Problem: which of 9 crystals that contain indium has a band gap of 0.66 eV, within 0.10 eV? We calculate the band gap one candidate at a time, with PBE+D3 in SIESTA. Before these calculations, all structures had been relaxed with LDA.

The following table lists the mean atomic mass of each candidate, which is known beforehand.

| candidate | structure | mean atomic mass (u) |
|---|---|---|
| In2S3 | R-3 | 65.2 |
| Ga3InO6 | R3 | 42.0 |
| AlGa2InO6 | R3 | 37.7 |
| GaInO3 | R-3 | 46.5 |
| Al3InO6 | R3 | 29.2 |
| Al2GaInO6 | R3 | 33.5 |
| InBSbP | P3m1 | 69.6 |
| AlGaIn2Sb4 | Pmm2 | 101.7 |
| Ba2InSbSe5 | Cmc2_1 | 100.7 |

Earlier results for crystals that contain indium show a trend. Those with a higher mean atomic mass mostly have a smaller band gap. We use this to guide the choice.

The search begins with Ga3InO6, which gives 2.40 eV. This is too high. So we choose a crystal with a higher mean atomic mass: InBSbP, with 69.6 u. It gives 0.33 eV. The linear estimate gives a mean atomic mass of 65.2 u. The best match left is In2S3, at 65.2 u. The calculation gives 0.73 eV. The result agrees with the target 0.66 eV within the tolerance. The search ends with this crystal after three runs.